Problem: which of the 12 crystals of three elements has an effective electron mass of 0.30 mₑ, to within 0.01 mₑ? The effective electron mass is calculated with PBEsol in CP2K 2026.2, one candidate at a time.

For reference, earlier calculations provide the minimum direct gap of every candidate:

| candidate | structure | minimum direct gap (eV) |
|---|---|---|
| CsRbCl2 | P4/mmm | 4.723 |
| Si3GeO8 | C2/m | 3.348 |
| MgZnSe2 | P-4m2 | 1.522 |
| BaMg2Sb2 | P-3m1 | 1.455 |
| KNaTe | P4/nmm | 1.877 |
| KHgSe | C2/m | 0.742 |
| ZrGeO4 | P2_1/c | 2.307 |
| Ca2GeO4 | P6_3mc | 2.688 |
| LiGaSe2 | I-42d | 1.942 |
| Si2PbC3 | Imm2 | 0.593 |
| Mg2SiO4 | I-42d | 4.593 |
| NbPO5 | P4/nmm | 3.457 |

We are guided by earlier results for crystals of three elements: where the minimum direct gap is larger, the effective electron mass is mostly larger as well.

First, Mg2SiO4: 0.39 mₑ.

Too high. We therefore take NbPO5, whose minimum direct gap is smaller (3.457 eV), and obtain 1.55 mₑ.

The result for NbPO5 moved away from the target, against the rule of thumb, so the minimum direct gap is not all that counts. The search continues. Since the value exceeds the target, we choose a smaller minimum direct gap: Si2PbC3 (0.593 eV), which gives 0.26 mₑ.

From the last two results, a straight line places the target at about 0.682 eV in minimum direct gap. We take KHgSe (0.742 eV) and obtain 0.23 mₑ.

For KHgSe the value moved the wrong way, so the minimum direct gap is clearly not the only factor. The search carries on. Since the value falls short of the target, we choose a larger minimum direct gap: BaMg2Sb2 (1.455 eV), which gives 0.30 mₑ.

That is close enough to the target, so this crystal is the answer.